Among 9 crystals of space group Cm, you look for an effective hole mass of 0.12 mₑ, with a tolerance of 0.02 mₑ. The calculations run one by one in CP2K 2026.2 with LDA. The following table shows, for each candidate, the band gap that earlier calculations report.

| candidate | band gap (eV) |
|---|---|
| Sn4SeS7 | 0.8 |
| Mo4Se5S3 | 0.7 |
| ScAl3N4 | 3.9 |
| CdSnI3Br | 1.6 |
| AlGa3P4 | 1.4 |
| Y2Sc4InN7 | 0.4 |
| In3Se2S | 0.3 |
| Zn4TeSeS2 | 0.8 |
| Mo3Se5S | 0.7 |

Past results for crystals of space group Cm guide the search. In these crystals a larger band gap mostly means a larger effective hole mass.

For AlGa3P4, the first candidate, you obtain 0.28 mₑ.

The result lies above the target. You move to a smaller band gap and pick Sn4SeS7 (0.8 eV), which yields 0.55 mₑ.

The result for Sn4SeS7 moves away from the target, against the rule of thumb, so the band gap is not all that counts. The search continues. To bring the value down, you take In3Se2S, with a smaller band gap (0.3 eV), and obtain 0.11 mₑ.

The value is close enough to 0.12 mₑ, so this crystal is the answer.